### Finding the biaxial strain in the (100) plane that gives Fe4Ni5Pt (P2/m) its desired volume per atom

At which biaxial strain in the (100) plane does the volume per atom of Fe4Ni5Pt (P2/m) reach 11.097 Å³, within 0.030 Å³? Calculations with PBEsol in VASP are used to answer this question. Within this study, a crystal can be computed at -4.5, -3, -1.5 and 0 % only.

The first run, at -4.5 %, gives 10.709 Å³. It is well established that stretching a crystal usually gives it more volume. As the current result was too low, the setting -1.5 % was the sensible next choice, and it returned 11.082 Å³. This meets the target within the tolerance, and two runs were needed in all.